### Search among crystals that contain indium for a target formation energy

We require a crystal, from 9 crystals that contain indium, whose formation energy is -0.5807 eV/atom (tolerance 0.0800 eV/atom). Each candidate is calculated in turn with SIESTA 5.4.2 at the PW91 level.

The mean atomic mass of each candidate is already known and is listed below.

```
candidate         mean atomic mass (u)
In4As3P (Cm)                     89.38
AlInO3 (C2/m)                    37.96
AlInO3 (R3c)                     37.96
In2TeN (R-3m)                    92.81
In5Sb4As (R3m)                  113.61
AlIn2BN4 (I-4)                   40.43
Al2InAsN2 (P3m1)                 45.29
ScInCu2O4 (P2/m)                 43.86
AlInSbAs (P3m1)                  84.62
```

Earlier results for crystals that contain indium show that those with a higher mean atomic mass mostly have a higher formation energy. This guides the choice of candidates. Starting with AlInSbAs, the formation energy comes out at -0.2592 eV/atom. Since the value is too high, the search moves to a lower mean atomic mass and takes Al2InAsN2 (45.29 u), which yields -0.4504 eV/atom. The value exceeds the target. We therefore moved to AlIn2BN4, whose mean atomic mass is lower at 40.43 u, and obtained -0.6237 eV/atom. That matches the target of -0.5807 eV/atom, so this is the crystal being looked for.